This entry records a search among 11 crystals of space group Pm for one with a minimum optical phonon frequency of 56.34 cm⁻¹, within 2.00 cm⁻¹. Candidates are calculated one after another with PET-OMat-S, using UPET. Previously calculated values of the bulk modulus are as follows for each candidate.

| candidate | bulk modulus (GPa) |
|---|---|
| AlSb5P6 | 29.03 |
| VCoPt2Si4 | 165.94 |
| TiNi6Ir2Si3 | 207.70 |
| PtIrSi2 | 196.83 |
| Sb2Te2Se | 13.14 |
| HfTiSiGe | 136.97 |
| Al2Ga4P3N3 | 102.83 |
| Ta2NbCN2 | 284.01 |
| Zr3CoNi4Si4 | 160.92 |
| Mg2ZnCdS4 | 56.65 |
| Al2In2SbAs3 | 52.50 |

In earlier results for crystals of space group Pm, those with a higher bulk modulus have mostly had a higher minimum optical phonon frequency. This trend, which holds for crystals of space group Pm, is used to guide the choice.

The first calculation, for Sb2Te2Se, gives a minimum optical phonon frequency of 37.76 cm⁻¹.

Too low, so Mg2ZnCdS4 is chosen next for its higher bulk modulus of 56.65 GPa. Its result is 55.88 cm⁻¹.

That matches the target of 56.34 cm⁻¹, and the search stops after two runs.